We want the biaxial strain in the (0001) plane at which Sc3AlInN5 (R3m) has a mean nearest-neighbour distance of 2.218 Å, to within 0.002 Å. The runs use PBEsol in VASP. The available settings are 0, +1, +2 and +3 %. There are no runs at any other setting.

The first calculation, at 0 %, yields 2.196 Å. Current value: too low. The physics says that stretching a crystal usually moves its atoms apart, so the next setting is +1 %, and it yields 2.207 Å.

On a straight line through the last two results, the target sits at about +2.0 %. At +2 %, the nearest setting, we get 2.219 Å. Inside the tolerance. The search finishes after three runs.

The table below repeats each run from the text above, in chronological order.

```
strain (%)  mean nearest-neighbour distance (Å)
0                                         2.196
1                                         2.207
2                                         2.219
```